Selecting among crystals of four elements a crystal with a chosen minimum direct gap

We wish to identify which of 13 crystals of four elements comes within 0.1 eV of a minimum direct gap of 0.5 eV. Each candidate is calculated separately in the unnamed code with HSE06. The following table gives the mean nearest-neighbour distance for every candidate. These values were obtained in earlier calculations.

```
candidate    structure  mean nearest-neighbour distance (Å)
YInCO           P6_3mc                                2.217
AgSbSeS            R3m                                2.788
GaInAg2S4          I-4                                2.386
ZnCd2Hg2S5          Cm                                2.473
Y2ZnNiO6           R-3                                1.946
Ga4CN2O          I-42m                                1.953
Ba3ZrTi2O9       P-3m1                                2.157
Mg2Zn2HgSe5      I-4m2                                2.529
Be2GeSnAs4         I-4                                2.324
RbGaSbH           P3m1                                2.177
In3AgAs2Se2      P-4m2                                2.637
SiSnPb2O8         Immm                                1.913
Ba2Sc3GaO8          P3                                2.011
```

Among crystals of four elements, a larger mean nearest-neighbour distance has mostly gone together with a smaller minimum direct gap in earlier results. This helps us decide which candidate to try next.

Our starting candidate is SiSnPb2O8, whose minimum direct gap is found to be 1.7 eV. We are above the target, so we look for a larger mean nearest-neighbour distance. The choice falls on RbGaSbH, with 2.177 Å, which gives 1.3 eV. Assuming a straight line through the two most recent points, the target should correspond to a mean nearest-neighbour distance of about 2.705 Å. We therefore calculate In3AgAs2Se2, whose mean nearest-neighbour distance of 2.637 Å is closest, and obtain 0.5 eV. Its value matches the target of 0.5 eV within the tolerance, so this crystal is the one we sought.